At what biaxial strain in the (001) plane does TaNbP2 (Imm2) have a volume per atom of 15.845 Å³, within 0.030 Å³? This is determined by calculation, using PET-OMAD-S in UPET. Runs are limited to 0, +1, +2 and +3 %, and no intermediate settings are available.

We began at 0 %, which gives 15.511 Å³.

The value so far is too low. Since stretching a crystal usually gives it more volume, the next setting is +2 %, on the side this indicates. It gives 15.836 Å³. This meets the target of 15.845 Å³ within tolerance. The search is complete after two runs.